Calculations with PET-OMat-S in UPET were used to find the strain along [0001] under uniaxial stress giving CoSn (P6/mmm) a volume per atom of 16.99 Å³, within 0.03 Å³. Only the settings -3, -1.5, 0, +1.5 and +3 % were available for the runs.

The first run, at +3 %, gave 17.38 Å³. The result up to this point was too high, and stretching a crystal usually gives it more volume. The search therefore went on with +1.5 %, which gave 17.24 Å³. From the last two runs, a linear estimate pointed to about −1.2 %. At −1.5 %, the nearest setting available, the result was 16.98 Å³. With this the target was reached within the tolerance. The search took three runs in total.